Which of 12 crystals that contain indium has a Debye temperature of 451.6 K, within 20.0 K? We answer this by calculating the Debye temperature of one candidate after another with MACE-MPA-0 in MACE. Earlier calculations give the volume per atom for every candidate, as listed in the following table.

```
candidate       structure  volume per atom (Å³)
InB3P4              P-43m                 14.79
AlGa3In2Sb6          P31m                 31.78
Na3InO2              Pmmm                 17.81
ScIn2BiO6           P-3m1                 14.47
Sc3InN4              C2/m                 11.76
InCuSe2              Amm2                 25.43
Y2Sc2AlInN6          P2/m                 12.43
In3Rh2              P-3m1                 19.92
Sc2AlInO6           P-6m2                 12.06
Li2In2SiGe3O12         P1                 12.42
Al2GaInO6              R3                  9.97
InB3N4              P-43m                  8.14
```

The choice of candidates follows a trend from earlier results for crystals that contain indium: a larger volume per atom mostly comes with a lower Debye temperature.

1. The first candidate is Al2GaInO6, with a calculated Debye temperature of 637.6 K.
2. To lower the result, we select InB3P4, with a larger volume per atom of 14.79 Å³. Its value is 456.8 K.

This matches the target of 451.6 K, so the search ends with this crystal.